Selection of a crystal from crystals of space group Pm that contain sulfur by its density of states near the Fermi level

This search covers 10 crystals of space group Pm that contain sulfur. It looks for a density of states near the Fermi level of 0.42 states/eV per atom, within 0.01 states/eV per atom. Each run is a rev-vdW-DF2 calculation in VASP 6.6.1 for a single candidate. Known mean atomic masses of the candidates:

```
candidate  mean atomic mass (u)
CuGeSeS                      62
ReMoS4                       68
TaWS4                        82
VSnSe2S2                     65
YVS6                         42
ZrPtTe2S2                   101
Hf2TeSe2S                   112
ZrTeS2                       71
TaSnSe2S2                    87
TaMoS4                       68
```

Earlier results cover crystals of space group Pm that contain sulfur. Within this group, the density of states near the Fermi level is mostly lower when the mean atomic mass is higher. This trend guides the next choice. The first calculation is for ReMoS4. The result is 0.49 states/eV per atom. The value lies above the target. So the next candidate should have a higher mean atomic mass. TaWS4 is chosen, at 82 u. Its result is 0.43 states/eV per atom. Its value meets the target of 0.42 states/eV per atom within the tolerance. The search stops with this crystal.